KI (rock salt): setting the volume per atom by means of the biaxial strain in the plane normal to [111]

Which biaxial strain in the plane normal to [111] brings the volume per atom of KI (rock salt) to 42.56 Å³, within 0.06 Å³, was established by successive PBEsol calculations with the unnamed plane-wave code. Only the settings -2.5, -1.25, -0.83, -0.42, 0, +0.42, +0.83, +1.67 and +2.08 % can be examined, as the runs are restricted to these values.

The value obtained at 0 %, the starting point, is 42.98 Å³. Because stretching a crystal usually gives it more volume, a result that is too high points to the side of the range where -0.83 % lies, and the run at that setting gave 42.69 Å³. According to a linear estimate from the last two runs, the target lies near -1.20 %. At -1.25 %, the nearest setting available, the calculation yields 42.53 Å³. With 42.53 Å³ at -1.25 %, the value agrees with the target of 42.56 Å³, which completes the search.